This entry records the search for a crystal, among 15 crystals of space group Pmm2, with a volume per atom of 21.2 Å³, within 0.7 Å³. The volume per atom is calculated with r2SCAN+D3(BJ) in VASP, one candidate at a time. Each candidate is listed below with its previously known mean atomic mass.

```
candidate,mean atomic mass (u)
Pt3MoTe2Se6,117.5
Al4B4PN7,17.5
AlAuTeSe,107.6
AlB7Sb8,67.3
VMo3Se8,80.9
Mg4Te3Se,69.9
VMo3S8,49.6
V2ReWS8,60.7
TaMo3S8,60.4
TiW2MoSe8,95.3
NbW2MoS8,67.8
ZnCdSn2O4,59.9
SiGeSb2Cl2,69.2
AlBN2,16.5
AlBP2,24.9
```

Previous results for crystals of space group Pmm2 suggest that the volume per atom is mostly larger when the mean atomic mass is higher, and the candidates are chosen accordingly.

1. The search begins with AlBP2, for which the calculated volume per atom is 19.9 Å³.
2. This lies below the target. With its higher mean atomic mass of 59.9 u, ZnCdSn2O4 is calculated next and gives 16.7 Å³.
3. The result for ZnCdSn2O4 runs against the expected trend, moving away from the target. The mean atomic mass therefore offers only partial guidance, and the search continues. With the value too low, VMo3Se8 is chosen next for its higher mean atomic mass of 80.9 u. The calculation returns 20.3 Å³.
4. Linear estimation from the two latest results points to a mean atomic mass near 86.1 u. The remaining candidate closest to this is TiW2MoSe8 (95.3 u), for which the result is 20.8 Å³.

This lies within the tolerance around the target of 21.2 Å³, so this crystal is the one sought. The search required four runs.